At what biaxial strain in the (0001) plane does the strain normal to the plane of Zn2CdS3 (P3m1) reach 0.7 %, within 0.2 %? We answer this with calculations using PBE in CP2K. Only the following settings are available for runs: -2.4, -1.2, +1.2 and +2.4 %.

The first run, at −2.4 %, gives 1.6 %. At this stage the value is too high. Physics helps with the next step: a crystal that is stretched in a plane usually gets thinner across it. We therefore choose −1.2 %, which gives 0.8 %. We have reached the target of 0.7 % within the tolerance, which ends the search.